Finding a target maximum zone-centre phonon frequency without LO shift among crystals of two elements

We search 9 crystals of two elements for one whose maximum zone-centre phonon frequency without LO shift equals 213.61 cm⁻¹ within 8.00 cm⁻¹. Each candidate in turn gets a calculation with PBE in CP2K.

Earlier calculations provide the following values of the volume per atom for the candidates.

```
candidate	volume per atom (Å³)
Zn2Pb (cubic Laves)	21.32
Pd2Si (I4/mmm)	15.80
MoSi2 (I4/mmm)	13.60
OsMo3 (Pm-3n)	15.48
WGe (WC type)	16.19
HgSe (P3_221)	29.51
ZrGa3 (I4/mmm)	17.68
Ti2Ni (antifluorite)	16.70
RuSi (P2_13)	13.34
```

Among crystals of two elements, a larger volume per atom mostly goes with a lower maximum zone-centre phonon frequency without LO shift, as earlier results show. The search uses this to choose its candidates.

A first calculation for RuSi yields 437.29 cm⁻¹. Too high, so we pick a crystal with a larger volume per atom, namely HgSe at 29.51 Å³. It yields 217.98 cm⁻¹. This crystal is therefore the one the search looks for.